Crystals of four elements: finding a crystal by its minimum direct gap

The question: which of 10 crystals of four elements has a minimum direct gap of 1.69 eV, within 0.04 eV? The minimum direct gap is calculated with PBE+D3(BJ) in the unnamed code, for one candidate at a time.

Below is the formation energy for each candidate. These values come from earlier calculations.

```
candidate    structure  formation energy (eV/atom)
Bi2SBr2O         P-4m2                      -0.826
Bi3SbTe3Se3         Pm                      -0.262
ZnBeTeSe          Pmm2                      -0.297
Bi2SI2O          P-4m2                      -0.737
Zr3SnSe7S         P3m1                      -1.139
CaBiS2F         P4/nmm                      -1.887
Bi2TeSeS           R3m                      -0.330
ScSbTe2S           R3m                      -0.713
AlB5P3N3          Amm2                      -0.087
LiYI2F2            R3m                      -2.504
```

Earlier work on crystals of four elements helps here. In those crystals, the minimum direct gap mostly falls as the formation energy rises. So we pick candidates accordingly.

Bi3SbTe3Se3 comes first. Its minimum direct gap is 0.34 eV. A lower formation energy should bring the value up. So we try CaBiS2F, at -1.887 eV/atom. The result is 0.80 eV. The value falls short. We choose LiYI2F2 next, since its formation energy, -2.504 eV/atom, is lower. It gives 1.68 eV. This is the crystal we were looking for.